**Locating a target elastic constant C11 within a set of crystals that contain gadolinium**

We sought which of 9 crystals that contain gadolinium has an elastic constant C11 of 116 GPa, within 5 GPa, calculating the elastic constant C11 one candidate at a time with MACE-MPA-0 in MACE.

Earlier calculations provide the mean nearest-neighbour distance for every candidate, as summarized below.

```
candidate,mean nearest-neighbour distance (Å)
GdSeS (P4/nmm),2.8374
LaGdTeO2 (P3m1),2.4984
GdLuO3 (P-3m1),2.2662
KGdCo2O6 (P4/mmm),2.0488
LaGdO3 (P3m1),2.3651
GdAgS2 (R3m),2.5806
GdScO3 (P-3m1),2.2315
GdScSi4 (I-4m2),2.5237
Gd2SeO2 (P-3m1),2.4636
```

The choice among the candidates is guided by earlier results for crystals that contain gadolinium, in which a larger mean nearest-neighbour distance mostly came with a lower elastic constant C11.

The first candidate is LaGdO3, with a calculated elastic constant C11 of 194 GPa.

As the result is too high, GdAgS2 was taken next because of its larger mean nearest-neighbour distance, 2.5806 Å, and it gives 74 GPa.

A linear estimate from the last two results places the target near a mean nearest-neighbour distance of 2.5052 Å. The closest remaining candidate is LaGdTeO2, with 2.4984 Å. It gives 131 GPa.

On a linear estimate from the two most recent results, the target corresponds to a mean nearest-neighbour distance near 2.5200 Å. The closest remaining candidate is GdScSi4, at 2.5237 Å. Its result is 106 GPa.

The search therefore concludes without finding a suitable crystal. According to the guiding rule and the values obtained so far, the mean nearest-neighbour distance of the wanted crystal should lie between 2.4984 Å and 2.5237 Å, but every untried candidate lies outside this window. The nearest value, 106 GPa, was found for GdScSi4.